This search varies the biaxial strain in the (10-10) plane for MgCdSe2 (R3m). The target is an in-plane stress of -0.72 GPa, give or take 0.07 GPa. The calculations use PBE in the unnamed plane-wave code. Calculations can be done for -1, -0.5, +0.5 and +1 % and for no other setting.

At +0.5 %, the first run yields 0.33 GPa. So far the result is too high. Since more stretching needs more tensile stress, the next run uses -1 %. The result is -0.67 GPa. The target of -0.72 GPa is reached at -1 %, where the value is -0.67 GPa.